### Setting the volume per atom of Ti8C5 (R-3m) by biaxial strain in the (0001) plane

Target: a volume per atom of 12.1 Å³ for Ti8C5 (R-3m), within 0.1 Å³. Setting: biaxial strain in the (0001) plane. Method: PET-MAD-S 1.6 in UPET. The available settings are limited to -1.5, 0, +1.5 and +3 %.

Run one is at 0 % and comes out at 12.4 Å³. So far the result is too high, and stretching a crystal usually gives it more volume. That points to -1.5 %, and the run there gives 12.1 Å³. Close enough to 12.1 Å³, so no further runs are needed.